Tuning the transverse strain of CuPt (R-3m) by strain along [0001] under uniaxial stress

For CuPt (R-3m), the strain along [0001] under uniaxial stress is sought at which the transverse strain equals 0.502 % within a tolerance of 0.050 %. The transverse strain is calculated with PBE using VASP. Calculations are available only at -2, -1, +1 and +2 %.

A first calculation at +1 % yields -0.231 %. A crystal that is stretched in one direction usually shrinks across it, as is known. As the value so far is too low, the search continues with -2 %, which produces 0.527 %. With this result inside the tolerance, the search is complete after two runs.